Runs with MS2 in GPAW are used to find the biaxial strain in its plane at which the band gap of Ga2SeS (single layer) equals 2.068 eV within 0.040 eV. Before these calculations, the crystal structures had been relaxed with PBEsol. Calculations are available only at the following settings: 0, +1.5, +3 and +4.5 %.

A first calculation at 0 % yields 2.637 eV.

Starting at an extreme setting gave a value above the target. The remaining candidates therefore all lie on one side, and +3 % is tried next. The result is 2.091 eV.

Here the result meets the tolerance, and the search ends.